A search over crystals of space group Immm for a target minimum direct gap

Take 8 crystals of space group Immm. We look for a minimum direct gap of 1.91 eV, with a tolerance of 0.07 eV. We calculate one crystal after another with TASK in GPAW. The atoms were not relaxed in these runs. That step had been done before, with r2SCAN.

For each candidate, the mean atomic mass is already known. Here it is:

```
candidate	mean atomic mass (u)
Sc2TeS2	56.3
AlGa2N3	34.7
LiC	9.5
HfSiSn2O8	47.7
AlIn2N3	49.8
Sc2AlN3	26.5
Zr2HfSiO8	43.1
Y2AlN3	41.1
```

Earlier results give us a hint for crystals of space group Immm. Those with a higher mean atomic mass mostly have a smaller minimum direct gap. We let this guide the choice.

The first candidate is Sc2AlN3. Its minimum direct gap comes out at 2.48 eV.

Too high. We move to AlGa2N3, whose mean atomic mass is higher at 34.7 u. That gives 2.81 eV.

With AlGa2N3, we got further from the target. The rule of thumb did not hold here. The mean atomic mass clearly is not the whole story. We are above the target and move to a higher mean atomic mass: AlIn2N3, at 49.8 u, yields 2.34 eV.

Above target. We go to Sc2TeS2, with its higher mean atomic mass of 56.3 u, and get 1.94 eV.

That does it. Sc2TeS2 gives 1.94 eV, which counts as 1.91 eV. We needed four runs.